The aim is to find the pressure at which TiN (rock salt) has a volume per atom of 8.986 Å³, to within 0.020 Å³. Calculations were performed with GFN1-xTB using tblite. Results exist for the settings 0, 2.5, 5, 7.5 and 10 GPa only. Intermediate settings were not computed.

A first calculation at 0 GPa gives 9.165 Å³. As pressure lowers the volume per atom, and the value obtained so far was too high, the search continued with 2.5 GPa. The result was 9.071 Å³. From the last two points, a linear estimate puts the target at roughly 4.8 GPa. The nearest setting is 5 GPa, where the result is 8.980 Å³. This value lies within the tolerance of the target, and the search stops after three runs.

The table below summarises the runs described above, listed in the sequence in which they were made.

| pressure (GPa) | volume per atom (Å³) |
|---|---|
| 0 | 9.165 |
| 2.5 | 9.071 |
| 5 | 8.980 |